Searching crystals of four elements for a wanted bulk modulus

Out of 13 crystals of four elements, which one has a bulk modulus of 48.73 GPa (within 9.00 GPa)? To find out, we calculated the bulk modulus for the candidates one after the other, using PET-MAD-S 1.6 in UPET. From earlier calculations we already know the mean nearest-neighbour distance for every candidate. These values are shown here:

```
candidate            mean nearest-neighbour distance (Å)
ZrHfMo2N4 (P-6m2)                                   2.20
NbVCO (P3m1)                                        2.12
Ti3VAl2N2 (P3m1)                                    2.23
Ta2NbWO8 (P2/m)                                     2.00
Na2Bi2TeS3 (Cm)                                     2.86
Cs2Pb2Br3Cl3 (Amm2)                                 3.05
CdHgTeS (P4/mmm)                                    2.88
PtSnTe2S2 (Cm)                                      2.55
Mg2SnPCl3 (P4/mmm)                                  2.71
YScIn2N4 (P3m1)                                     2.15
Ta2NbV3N6 (P31m)                                    1.92
MgScS2I (I-4m2)                                     2.57
Ge4Sb2IBr (Cm)                                      2.84
```

To pick candidates, we used a trend from earlier results for crystals of four elements. There, a larger mean nearest-neighbour distance mostly comes with a lower bulk modulus.

1. We started with Ti3VAl2N2, which gives 139.95 GPa.
2. Since this is too high, the next candidate should have a larger mean nearest-neighbour distance. We chose MgScS2I (2.57 Å) and got 52.24 GPa.

This crystal fits the target of 48.73 GPa, and the search ends after two runs.